We search 12 crystals that contain iron for one with a formation energy of -0.3030 eV/atom, within 0.0300 eV/atom, computing candidates one by one with LDA in the unnamed code.

Earlier calculations give the mean nearest-neighbour distance of each candidate, listed below.

```
candidate      structure  mean nearest-neighbour distance (Å)
FeCo5Pd2            P3m1                                 2.43
FeSi           CsCl type                                 2.35
Fe2CuSe4          spinel                                 2.31
Cr3Fe3Ir2          P-6m2                                 2.43
Fe3Ni3Se8           C2/m                                 2.33
FeCu3Se2S2         P-42m                                 2.26
Li4Fe4TeSe3S4       P3m1                                 2.19
MnFe3              P-6m2                                 2.36
Mn4FeCo3          P4/mmm                                 2.39
Fe3CoNi8            P2/m                                 2.42
FeCu3S4            P-43m                                 2.20
Fe2Ni5PdPt4         Pmm2                                 2.53
```

The choice is guided by earlier results for crystals that contain iron: where the mean nearest-neighbour distance is larger, the formation energy is mostly higher as well. For Mn4FeCo3, the first candidate, the result is 0.1179 eV/atom. With the result too high, we turn to FeCu3S4, which has a smaller mean nearest-neighbour distance (2.20 Å). Result: -0.3756 eV/atom. A linear estimate based on the last two results gives a mean nearest-neighbour distance of about 2.23 Å. Of the remaining crystals, FeCu3Se2S2 is closest at 2.26 Å, and its result is -0.2751 eV/atom. This crystal is the one sought, so the search ends after three runs.